Looking for the biaxial strain in the (001) plane that gives Pd (fcc) a density of 12.15 g/cm³ (within 0.01 g/cm³). Using PBEsol in GPAW. Settings are limited to -2, -1, 0, +1 and +2 %. Other values cannot be run.

Initial setting 0 %. Got 12.13 g/cm³.

Value too low at this point. Stretching a crystal usually lowers its density, so we try -1 % next. The run gives 12.20 g/cm³.

The search ends here. The results for -1 % and 0 % bracket 12.15 g/cm³, but both miss the tolerance. 0 % comes closest with 12.13 g/cm³. A line through the two results hits 12.15 g/cm³ near -0.3 %.